Our goal here: a pressure of 2.0 GPa for Tl (bcc), within 0.2 GPa, by choosing the right volume per atom. All runs are done with RPBE in VASP 6.6.1. You can pick from 29.934, 31.117, 33.823, 35.176, 36.529 and 37.882 Å³, and no other settings are possible for the runs.

We start at 29.934 Å³ and get 3.1 GPa. It helps to remember that a smaller volume means a higher pressure. Our value is too high, so 35.176 Å³ is the next setting on the right side, and it gives -0.8 GPa. The linear estimate from the last two runs is about 31.4 Å³. At 31.117 Å³, the nearest available setting, we get 1.9 GPa. That falls within the tolerance, so the search is finished.